We search 14 crystals with the zinc-blende structure for a minimum direct gap of 2.966 eV, within 0.200 eV, and calculate the minimum direct gap for one candidate at a time with PBE0 in PySCF 2.15.1. For the geometry, we rely on a prior relaxation with PBE. For every candidate, the mean atomic mass is already known. The table shows these values.

| candidate | mean atomic mass (u) |
|---|---|
| CdSe | 96 |
| ZnSe | 72 |
| AlSb | 74 |
| BAs | 43 |
| BP | 21 |
| GaN | 42 |
| BN | 12 |
| CdS | 72 |
| SnC | 65 |
| BSb | 66 |
| CdTe | 120 |
| SiC | 20 |
| SiSn | 73 |
| ZnTe | 96 |

Among crystals with the zinc-blende structure, a higher mean atomic mass mostly goes with a smaller minimum direct gap, according to earlier results. This guides which candidate I pick next.

We begin the search with SiC. Its minimum direct gap comes out as 6.668 eV. This is above the target, so we pick a crystal with a higher mean atomic mass next: SnC, with a mean atomic mass of 65 u. It gives 2.837 eV. The result falls within the tolerance, so this is the crystal the search is after.